We want the minimum direct gap of Ca4SbBr2N (I-4m2) to come to 1.772 eV, within 0.008 eV, and ask which pressure achieves this. The answer comes from revPBE+D3(BJ) calculations in CP2K. The choice is restricted to 0, 1, 2, 3 and 4 GPa, since these are the only settings at which a run can be made.

The first run, at 0 GPa, gives 1.808 eV. Starting at an end of the range gave a value that was too high. That leaves a single direction to search in, and the next choice is 2 GPa. It yields 1.729 eV. Drawing a straight line through the last two results, we expect the target at roughly 0.9 GPa. We run at 1 GPa, the closest available setting, and obtain 1.769 eV. This result lies within the tolerance, which completes the search.